# Finding the biaxial strain in the (110) plane at which MgZnO2 (P4/mmm) reaches the wanted band gap

This report tracks a search for the biaxial strain in the (110) plane that brings the band gap of MgZnO2 (P4/mmm) to 1.532 eV within 0.009 eV, using WC in Elk. Before these calculations, all structures had been relaxed with PBEsol. Runs are possible only at 0, +0.8, +1.6 and +2.4 %.

Starting at +2.4 % gives 1.403 eV.

Since the first run, at an extreme setting, came out too low, settings on only one side are left. Next: +0.8 %, giving 1.537 eV.

The target, 1.532 eV, is met within tolerance. Search complete.